Which of 17 crystals of space group Pm that contain nitrogen reaches a band gap of 1.800 eV, within 0.100 eV? We answer by computing candidates in turn with r2SCAN+rVV10 in VASP. The geometries come from an earlier relaxation with PBEsol.

The table below lists the known mean atomic mass of each candidate.

| candidate | mean atomic mass (u) |
|---|---|
| YAlIn2N4 | 50.2 |
| Si2GeN4 | 26.4 |
| SiGe4SnN8 | 39.2 |
| YSc4In3N8 | 45.3 |
| Cs2K2NCl | 65.6 |
| Si3Ge2SnN8 | 32.9 |
| GaInAsN | 68.4 |
| Zr2Hf2Nb2C3N3 | 66.9 |
| GaIn3SbN3 | 72.2 |
| Si3Ge2PbN8 | 39.2 |
| Al6GaSbN8 | 29.1 |
| Si2PbN4 | 45.6 |
| Zr4Nb2C3N3 | 52.4 |
| YSc4AlIn2N8 | 39.8 |
| Si4GePbN8 | 36.0 |
| NbZn2BiN4 | 61.1 |
| ZrSi2N4 | 29.1 |

Previous results on crystals of space group Pm that contain nitrogen indicate that the band gap is mostly smaller where the mean atomic mass is higher. The search relies on this trend. Si2PbN4 is calculated first. The result is 1.070 eV. This falls short of the target. The next candidate has a lower mean atomic mass. We choose Si4GePbN8, with 36.0 u, which yields 1.790 eV. The search is complete after two runs, as this crystal meets the target within the tolerance.